Control of Poisson's ratio in YS (rock salt) by share of Y replaced by Sc

For YS (rock salt), the share of Y replaced by Sc is sought at which the Poisson's ratio equals 0.3118 to within 0.0010. Each run uses PET-OMAD-S in UPET. The available settings are limited to 0, 25, 50, 75 and 100 %.

At 50 %, the first run yields 0.2968. The result is too low. With only one point the direction is unknown, so the next run is at 100 %, giving 0.2657.

A linear estimate from the last two runs places the target near 26 %. The closest setting that can be run is 25 %, and it gives 0.3115. The result lies within the tolerance, so the search stops here.